### Which biaxial strain in the (001) plane gives Nb2W2TeSe7 (Pm) the density we want?

For Nb2W2TeSe7 (Pm), the aim is a density of 8.547 g/cm³, within 0.040 g/cm³. The question is what biaxial strain in the (001) plane gets there, and PBE+D3(BJ) calculations in VASP 6.6.1 answer it. The search is confined to -3, -1.5, 0, +1.5 and +3 %, as these are the only settings at which runs can be made.

Starting at 0 %, the calculation gives 8.151 g/cm³.

The result so far is too low, and physics points the way: stretching a crystal usually lowers its density. Moving accordingly to -1.5 % gives 8.336 g/cm³.

A straight line through the last two runs reaches the target at about -3.2 %. The nearest available setting is -3 %, which gives 8.532 g/cm³.

That meets the target within the tolerance, so no further runs are needed.